Finding the pressure that gives a target mean nearest-neighbour distance for In3Cu5O4 (Cm)

Question: at what pressure does the mean nearest-neighbour distance of In3Cu5O4 (Cm) reach 1.932 Å, within 0.002 Å? I answered this with PBE calculations in VASP 6.6.1. There are no runs outside 0, 2.5, 5 and 7.5 GPa, so intermediate settings cannot be checked.

First run, at 0 GPa: 1.946 Å. The value so far is too high. Since pressure usually brings the atoms closer together, the next setting to try is 5 GPa, which gives 1.922 Å. Fitting a line through the last two results puts the target near 2.9 GPa. I ran the nearest setting, 2.5 GPa: 1.933 Å. That is within the tolerance of the target, so the search stops here after three runs.